Searching crystals of space group C222 for a wanted density

Goal: find a crystal among 11 crystals of space group C222 with a density of 4.9 g/cm³ ± 0.1 g/cm³. Each candidate gets its own PBE run in GPAW.

The mean atomic mass is already known for each candidate:

| candidate | mean atomic mass (u) |
|---|---|
| Al8Cu3Pt | 50.1 |
| TiCr2Ge6 | 65.3 |
| Zr2HfTiS8 | 55.4 |
| HfTi2SnS8 | 54.1 |
| TiCr2Sn6 | 96.0 |
| BaCaAl2Ga6 | 65.0 |
| Sn2CO6 | 38.4 |
| Zr2HfGeS8 | 57.5 |
| TiCr2Si6 | 35.6 |
| ZrGe2O6 | 36.9 |
| In2SbAs | 106.6 |

The choice leans on earlier results for crystals of space group C222, where a higher mean atomic mass has mostly meant a higher density. The first run is for HfTi2SnS8: 3.8 g/cm³. That's too low, so next is a crystal with a higher mean atomic mass: TiCr2Ge6, at 65.3 u. It gives 7.3 g/cm³. A straight line through the last two results puts the target at a mean atomic mass of about 57.6 u. Among the remaining candidates, Zr2HfGeS8 comes nearest, at 57.5 u. It gives 3.9 g/cm³. The result is below the target, so the next candidate should have a higher mean atomic mass. BaCaAl2Ga6 has 65.0 u and comes out at 4.9 g/cm³. That is the one. Finished after four runs.